The biaxial strain in the (100) plane required for GeSnSe4 (P2/m) to have a mean nearest-neighbour distance of 2.643 Å, within a tolerance of 0.003 Å, is found through a series of PBE+D3(BJ) calculations in VASP 6.6.1. Runs can be carried out at -3, -1.5, 0, +1.5 and +3 %, and at no other setting.

Starting at 0 %, the calculation returns 2.624 Å. It is known that stretching a crystal usually moves its atoms apart. As the result so far is too low, the search moves to +3 %, where the value is 2.661 Å.

Following a straight line through the two latest results leads to about +1.5 %. The nearest setting, +1.5 %, produces 2.642 Å. This satisfies the tolerance, which concludes the search.